**Pressure as a means of setting the change in volume per atom of HfTaSnS6 (P3m1)**

The aim is to determine the pressure for which HfTaSnS6 (P3m1) attains a change in volume per atom of -6.36 %, within a tolerance of 0.30 %. The calculations are carried out in VASP with PBE+D3(BJ). Calculations are available only at the following settings: 1, 2, 3 and 4 GPa.

The first run, at 2 GPa, gives -4.57 %. Being too high, this value calls for a second run, since the direction cannot be inferred from one point. At 4 GPa the result is -7.76 %. A linear estimate based on the last two results places the target near 3.1 GPa. The closest setting that can be used is 3 GPa, and it yields -6.28 %. The result is within the tolerance, so no further run is needed. In total, three runs were made.

The table that follows gathers all of the runs described above, in their original order.

\begin{tabular}{lr}
\hline
pressure (GPa) & change in volume (\%) \\
\hline
2 & -4.57 \\
4 & -7.76 \\
3 & -6.28 \\
\hline
\end{tabular}